The aim is to find the strain along [100] under uniaxial stress that brings the volume per atom of Ni2PdPt (C2/m) to 12.735 Å³, within 0.010 Å³. This is done by a sequence of calculations with PBEsol in VASP 6.6.1. The settings open to calculation are restricted to -2, -1, 0, +1 and +2 %.

A value of 12.847 Å³ results from the first run, at 0 %. Because the current result is too high and stretching a crystal usually gives it more volume, the search proceeds to −1 %. The value found there is 12.793 Å³. A straight line drawn through the last two points meets the target at about −2.1 %. The next run is carried out at the nearest available setting, −2 %, with the result 12.740 Å³. The deviation from the target of 12.735 Å³ is within the tolerance, so the search stops here, after three runs in all.